**Pressure as a means of setting the minimum direct gap of BaCaTi2O6 (P4/mmm)**

The aim is to find the pressure that brings the minimum direct gap of BaCaTi2O6 (P4/mmm) to 2.116 eV with a tolerance of 0.007 eV. Calculations are carried out at the PBE level in VASP. The settings considered here are limited to 0, 4, 8 and 12 GPa.

The first calculation, at 0 GPa, gives 2.020 eV. With the extreme setting yielding an insufficient value in the first run, the remaining candidates all lie on a single side. The subsequent calculation at 4 GPa returns 2.072 eV. A straight line through the last two runs reaches the target at approximately 7.4 GPa. The nearest available setting, 8 GPa, gives 2.119 eV. The target is reproduced within the tolerance, and the search terminates at this point.

A chronological summary of all runs discussed above is provided in the table that follows.

| pressure (GPa) | minimum direct gap (eV) |
|---|---|
| 0 | 2.020 |
| 4 | 2.072 |
| 8 | 2.119 |